## Looking through crystals that contain tantalum for the right density

The aim here is to find, among 11 crystals that contain tantalum, one with a density of 7.8 g/cm³ to within 0.3 g/cm³. Each candidate gets its own SevenNet-0 calculation in SevenNet 0.13.0, one after the other.

Below is the mean atomic mass for every candidate, known before the search starts.

```
candidate         mean atomic mass (u)
TaVC (P3m1)                         81
Ta2Se5 (Pmm2)                      108
LuScTa2O8 (Imm2)                    59
TaN (NiAs type)                     97
Ta4CoNi (P4/mmm)                   140
ScTaC2 (R-3m)                       62
TaSiC2 (P3m1)                       58
HfTaC2 (P-3m1)                      96
ScTaMnCo (P4mm)                     85
TaVN2 (P-6)                         65
Ta6PdPt (P4/mmm)                   173
```

We lean on earlier results for crystals that contain tantalum, in which a higher mean atomic mass mostly goes together with a higher density. The search opens with TaVC. Its density is 10.5 g/cm³. The result is above the target, so the next pick has a lower mean atomic mass. That is LuScTa2O8, with 59 u, and it gives 7.8 g/cm³. This crystal meets the target of 7.8 g/cm³, which completes the search.